This section follows a search for the biaxial strain in the (100) plane at which the volume per atom of Ti2Si3Ge (C2) equals 14.87 Å³ within 0.05 Å³, using PET-OMat-S in UPET. The calculations can only be run at the following settings: -2, -1, 0, +1 and +2 %.

We start at 0 % and obtain 14.65 Å³. Our current result is too low. We know from physics that stretching a crystal usually gives it more volume. This points to +1 % as the next setting, and the calculation gives 14.88 Å³.

This is within the tolerance of the target, so the search ends here. If we interpolate between the runs, the value 14.87 Å³ itself is reached at roughly +0.96 %.